For BaTiO3 (P4mm), we search for the strain along [001] under uniaxial stress that gives a minimum direct gap of 4.054 eV, with a tolerance of 0.010 eV. The calculations use GLLB-SC in GPAW 26.7.0. The crystal structures had been relaxed with PBE before these calculations. You can pick from -4.5, -3, -1.5 and 0 %, and no other settings are possible for the runs.

Our starting point is 0 %, with a result of 4.193 eV. The first run, at the outermost setting, gave a value that is too high. With that, the search can only move in one direction. Next comes −3 %, with a result of 4.051 eV. That falls within the tolerance, so the search is finished. Between the runs, an interpolation puts exactly 4.054 eV at roughly −2.94 %.